For PdPt3Mo2 (Pmm2), the biaxial strain in the (001) plane is varied until the density equals 16.32 g/cm³ within 0.04 g/cm³. All runs use PET-MAD-S 1.6 in UPET 0.3.1. No settings other than -1, 0, +1 and +2 % are available for runs.

At 0 %, the first result is 16.23 g/cm³. So far the result is too low. It is known that stretching a crystal usually lowers its density. The next setting was therefore -1 %, which gave 16.44 g/cm³. No available setting satisfies the tolerance. -1 % and 0 % are neighbours whose results enclose 16.32 g/cm³, but neither is close enough. 0 % is the closest, with 16.23 g/cm³. Linear interpolation between them gives about -0.4 %.